# Finding the biaxial strain in the (100) plane that gives Zr2TiPb3O9 (Amm2) a chosen volume per atom

This search looks for the biaxial strain in the (100) plane at which the volume per atom of Zr2TiPb3O9 (Amm2) equals 13.0 Å³, to within 0.1 Å³. All runs are done with r2SCAN+rVV10 in the unnamed code. The search is limited to the settings -4.5, -3, -1.5 and 0 %, since runs are possible there and nowhere else.

Starting at 0 %, the calculation gives 13.8 Å³.

So far the result is too high. It is known that stretching a crystal usually gives it more volume. This points to −3 % as the next setting, which gives 13.3 Å³.

A straight line through the last two points crosses the target at about −4.8 %. Of the available settings, −4.5 % is nearest. It gives 13.0 Å³.

That meets the target within the tolerance, so the search finishes with three runs.